The biaxial strain in the (110) plane at which TiNbCo4 (F-43m) reaches a given volume per atom

The task here is to find the biaxial strain in the (110) plane at which the volume per atom of TiNbCo4 (F-43m) comes to 12.15 Å³, within 0.04 Å³. We answer it by calculation with PBEsol in VASP 6.6.1. For this question the available settings are -3, -1.5, 0, +1.5 and +3 %, and the answer must be drawn from among them.

The search starts at 0 %, where the calculation gives 11.92 Å³. The value so far is too low. Since stretching a crystal usually gives it more volume, the next setting lies on the side that corrects this, and it is +1.5 %. It gives 12.15 Å³. The target of 12.15 Å³ is thus met within the tolerance, and the search ends.